Searching crystals of four elements for a given band gap

Among 9 crystals of four elements we look for a crystal whose band gap is 6.24 eV to within 0.20 eV. Each candidate is calculated separately with PBE0-1/3, using VASP 6.6.1. The crystal structures were relaxed beforehand with HSE06.

The mean atomic mass of each candidate is known beforehand. The values are:

```
candidate   structure  mean atomic mass (u)
MgAg2SnTe4       Ama2                   109
MgAg2SnTe4      I-42m                   109
Cd4SiGeO8        P2/m                    48
ZrAl2PbO6         R32                    45
BaZrAl2O6         R32                    38
MgAg2SnTe4       Aem2                   109
MgAg2SnTe4        I-4                   109
CaZrAl2O6         R32                    28
SrZrAl2O6         R32                    33
```

For crystals of four elements, earlier results suggest that a higher mean atomic mass usually comes with a smaller band gap, so the choice follows that trend.

We start with MgAg2SnTe4 (I-4), which gives 2.30 eV. A candidate with a lower mean atomic mass should bring the value up. The next one is BaZrAl2O6, whose mean atomic mass is 38 u, and it gives 6.13 eV. This crystal is the one sought, and the search ends.